The question is which of 12 crystals of space group I4mm has a linear thermal expansion coefficient at 300 K within 0.90 ×10⁻⁶/K of 13.55 ×10⁻⁶/K. PET-OMAD-S calculations in UPET 0.3.1 are done for one candidate at a time.

The following table gives the Debye temperature of every candidate. These values come from earlier calculations.

\begin{tabular}{lr}
\hline
candidate & elastic Debye temperature (K) \\
\hline
CaIrSi3 & 314 \\
K4Li4TeS3 & 294 \\
KNa3Mg4Sb4 & 218 \\
Hf2NbC2N & 547 \\
K4Mg4SbP3 & 298 \\
K3NaMg4Sb4 & 218 \\
ZrIrSi3 & 312 \\
WSiGe & 503 \\
LaIrSi3 & 336 \\
TiTaNbC3 & 627 \\
ZrHf2C2N & 550 \\
HfTaNbC3 & 539 \\
\hline
\end{tabular}

The choice was guided by earlier results for crystals of space group I4mm, in which a higher Debye temperature mostly comes with a smaller linear thermal expansion coefficient at 300 K.

The first calculation is for K4Li4TeS3 and gives 29.00 ×10⁻⁶/K.

Since the value is too high, the next candidate should have a higher Debye temperature. Hf2NbC2N (547 K) is chosen and gives 6.82 ×10⁻⁶/K.

From the last two results, a linear estimate gives roughly 470 K for the Debye temperature. The candidate left that comes nearest is WSiGe (503 K). It gives 7.83 ×10⁻⁶/K.

The result is too low, so a crystal with a lower Debye temperature is chosen next: LaIrSi3, with 336 K. It gives 12.02 ×10⁻⁶/K.

A straight line through the last two results puts the target at a Debye temperature of about 275 K. Of the crystals left, K4Mg4SbP3 comes nearest, at 298 K, and gives 23.27 ×10⁻⁶/K.

A straight line through the last two results puts the target at a Debye temperature of about 331 K. Of the candidates left, CaIrSi3 comes nearest, with 314 K, and it gives 13.02 ×10⁻⁶/K.

The result matches the target of 13.55 ×10⁻⁶/K, so this is the crystal sought. The search took six runs.